### Searching among crystals that contain cadmium for a wanted maximum zone-centre phonon frequency without LO shift

Out of 14 crystals that contain cadmium, we look for a crystal whose maximum zone-centre phonon frequency without LO shift comes to 141 cm⁻¹, allowing 10 cm⁻¹. Its maximum zone-centre phonon frequency without LO shift is computed candidate by candidate with vdW-DF-cx in SIESTA 5.4.2.

Earlier calculations give the mean nearest-neighbour distance of each candidate, and these values are listed in the table below.

| candidate | structure | mean nearest-neighbour distance (Å) |
|---|---|---|
| CdS | wurtzite | 2.541 |
| MgCd2SeS2 | P3m1 | 2.528 |
| CdHgSeS | P3m1 | 2.560 |
| MgZn2CdO4 | Amm2 | 2.002 |
| Cd2HgSeS2 | P3m1 | 2.578 |
| CdSnO2 | P4mm | 2.232 |
| CdSn2Se2S | P3m1 | 2.877 |
| MgCdSeS | P3m1 | 2.537 |
| ZnCdSe2 | R3m | 2.502 |
| RbCdSb | P4/nmm | 3.206 |
| ZnCdSeS | P3m1 | 2.444 |
| AlCdSbSe | R3m | 2.571 |
| CdSnPbH2 | P3m1 | 2.033 |
| HfCd2 | cubic Laves | 2.941 |

Among crystals that contain cadmium, a larger mean nearest-neighbour distance has mostly gone together with a lower maximum zone-centre phonon frequency without LO shift in earlier results, and the search uses this to decide which candidate to try.

Taking MgZn2CdO4 first, we obtain 580 cm⁻¹. Because the last value is too high, the next candidate should have a larger mean nearest-neighbour distance. ZnCdSe2, at 2.502 Å, is chosen and yields 223 cm⁻¹. A straight line through the last two results puts the target at a mean nearest-neighbour distance of about 2.617 Å. Of the candidates left, Cd2HgSeS2 comes nearest, at 2.578 Å, and it gives 284 cm⁻¹. Cd2HgSeS2 brings the value further from the target, contrary to the guide. The mean nearest-neighbour distance is therefore not all that counts, and the search continues. Being above the target, the result points toward a larger mean nearest-neighbour distance, so we calculate CdSn2Se2S (2.877 Å) and find 206 cm⁻¹. A linear estimate from the last two results places the target at a mean nearest-neighbour distance of roughly 3.126 Å. Among those left, RbCdSb, with 3.206 Å, is nearest, and its result is 147 cm⁻¹. This is within the tolerance around the target of 141 cm⁻¹, so the crystal sought has been found.